Our goal: tune the share of Ge replaced by Sn until the bulk modulus of CaGaGeH (P3m1) comes to 52.8 GPa, to within 0.4 GPa. Each run is a PBEsol calculation done in VASP. The settings we can run are 0, 33.3, 66.7 and 100 %, and those are the only ones available to us.

We begin at 100 %, which gives 47.0 GPa. Starting at the edge of the available settings gave a value below what we want. Nothing lies past that edge, so the search can only continue inward, with 66.7 %. That run gives 49.9 GPa. The linear estimate from the last two runs is about 33 %. We take 33.3 %, the nearest setting we have, which gives 52.9 GPa. This result is close enough to the target of 52.8 GPa, which ends the search.